The task here is to find, among 15 crystals of three elements, a crystal whose density is 5.83 g/cm³ within 0.20 g/cm³. Each candidate is calculated in turn with SevenNet-l3i5 in SevenNet 0.13.0. The mean atomic mass of each candidate is already known and is listed in the table below.

| candidate | structure | mean atomic mass (u) |
|---|---|---|
| Al3InSb4 | P-43m | 85.4 |
| MoSBr | F-43m | 69.3 |
| NbSF2 | P4/mmm | 40.7 |
| MnRu2Si | Heusler | 71.3 |
| Sr2SiO4 | I4/mmm | 38.2 |
| La3ScO6 | R3 | 55.8 |
| ZrSeO | P2_13 | 62.1 |
| ScMn3S4 | R-3m | 42.3 |
| CrSnF6 | R-3 | 35.6 |
| Sc2Si2O7 | Fd-3m | 23.5 |
| Ga2In3Sb5 | C2 | 109.3 |
| Si3Ge11Sn2 | Pm | 70.0 |
| Nb2Co9Mo | R3m | 67.7 |
| Ca2VO4 | I4/mmm | 27.9 |
| ZrSi4C5 | R3m | 26.4 |

To guide the choice, we rely on earlier results for crystals of three elements: in these, a higher mean atomic mass is mostly found together with a higher density.

The first candidate is ScMn3S4. Its density is 4.15 g/cm³.

The result lies below the target, and we therefore turn to a crystal with a higher mean atomic mass: ZrSeO, whose mean atomic mass is 62.1 u. It gives 6.04 g/cm³.

Drawing a straight line through the last two results, we expect the target near a mean atomic mass of 59.9 u. The closest remaining candidate is La3ScO6 (55.8 u), which yields 5.79 g/cm³.

With this value inside the tolerance, the search is complete after three runs, and this crystal is the one sought.